Calculations with r2SCAN in GPAW 26.7.0, performed for one candidate at a time, were used to find which of 17 crystals of space group Immm has a density of 11.61 g/cm³, within 0.40 g/cm³.

Known values of the mean atomic mass for all candidates are given in the following table.

\begin{tabular}{lr}
\hline
candidate & mean atomic mass (u) \\
\hline
Ag2Mo & 103.90 \\
Al2Os & 81.40 \\
Hf2TaC3 & 95.66 \\
SiSn3O8 & 42.68 \\
Ta2VC3 & 74.81 \\
TiVGe2 & 61.02 \\
LiC & 9.48 \\
GeSn3O8 & 46.40 \\
FeW2B2 & 89.03 \\
ZrTi3O8 & 30.23 \\
Hf4TiC5 & 82.19 \\
TaNb2Al9 & 50.80 \\
Co3Ni2Si10 & 38.34 \\
Pt2Mo & 162.04 \\
NbW3Si8 & 72.43 \\
VW3Si8 & 68.93 \\
TiVSi2 & 38.74 \\
\hline
\end{tabular}

For crystals of space group Immm, earlier results indicate that the density is mostly higher where the mean atomic mass is higher. This served as a guide in the search. With VW3Si8 as the first candidate, the density is 8.61 g/cm³. With the value below the target, we turned to Hf2TaC3, whose mean atomic mass is higher at 95.66 u, giving 13.24 g/cm³. From the last two results, a straight line meets the target at a mean atomic mass of roughly 86.25 u. Among those left, FeW2B2 is nearest with 89.03 u, and its result is 14.46 g/cm³. Contrary to expectation, FeW2B2 brought the result further away. Other factors besides the mean atomic mass play a role, and the search goes on. Next, NbW3Si8 was chosen for its lower mean atomic mass of 72.43 u, since the previous value was too high. It yields 8.75 g/cm³. Assuming a linear relation between the last two points, the target corresponds to a mean atomic mass of roughly 80.74 u. Among the candidates left, Al2Os is closest at 81.40 u, and it yields 8.78 g/cm³. Next, Hf4TiC5 was chosen for its higher mean atomic mass of 82.19 u, since the previous value was too low. It yields 11.26 g/cm³. The search among crystals stopped here, with the sought crystal identified after six runs.